Adjusting the biaxial strain in the (001) plane to set the density of Al2WMo (C2/m)

For Al2WMo (C2/m), the question is which biaxial strain in the (001) plane brings the density to 9.039 g/cm³, within 0.030 g/cm³. Runs with r2SCAN in VASP 6.6.1 settle it. Calculations are available only at the following settings: -2, -1, 0, +1 and +2 %.

We begin at 0 % and obtain 9.144 g/cm³.

The value so far is too high. Since stretching a crystal usually lowers its density, the next setting lies on the side that corrects this, and it is +1 %. It gives 9.020 g/cm³.

That is within the tolerance, and the search stops here.

Exactly 9.039 g/cm³ would lie, by interpolation between the runs, at about +0.85 %.